Calculations with HSE06@PBE in GPAW were used to find the number of layers that brought the minimum direct gap of Ge2CO2 (I-4m2) to 2.791 eV, within 0.010 eV. Geometry: relaxed with PBE+D3(BJ) prior to the calculations recorded here. Only the settings 1, 2, 3 and 5 layers were available for runs.

The first run, at 3 layers, gave 2.846 eV.

Too high. With only one point the direction was not known, so a second run followed at 5 layers, giving 2.797 eV. The result lay within the tolerance, so the search stopped there.